**Finding the biaxial strain in the (001) plane that gives TiNbMoN3 (Amm2) the wanted density**

Problem: at which biaxial strain in the (001) plane does the density of TiNbMoN3 (Amm2) reach 7.65 g/cm³, to within 0.02 g/cm³? We answer this with PBEsol calculations in Quantum ESPRESSO. Keep in mind that calculations are available only at -1.6, -0.8, 0, +0.8 and +1.6 %, so the answer has to be one of these settings.

The first run, at 0 %, gives 7.74 g/cm³.

So far the result is too high. Recall that stretching a crystal usually lowers its density. Following that, we try +1.6 % next and obtain 7.56 g/cm³.

Drawing a straight line through the last two results, we expect the target at about +0.80 %. The nearest setting we can use is +0.8 %, and it gives 7.65 g/cm³.

The target is met within the tolerance, and the search is complete.